Using MACE with MACE-MPA-0, we search for the biaxial strain in the (100) plane at which Ge2N2O (Cmc2_1) has a volume per atom of 14.2 Å³, to within 0.1 Å³. Runs can be done at -2.4, -1.2, 0, +1.2 and +2.4 %, but not at any setting in between or beyond.

A first calculation at −1.2 % yields 13.9 Å³. Physics helps here: stretching a crystal usually gives it more volume. As the current value is too low, we move to +1.2 %. The result is 14.4 Å³. Drawing a straight line through the last two points puts the target near +0.2 %, so we run at 0 %, the closest setting available, and get 14.2 Å³. That is close enough to the target of 14.2 Å³, so the search ends after three runs.

For reference, here are all the runs in the order they were carried out.

| strain (%) | volume per atom (Å³) |
|---|---|
| −1.2 | 13.9 |
| 1.2 | 14.4 |
| 0 | 14.2 |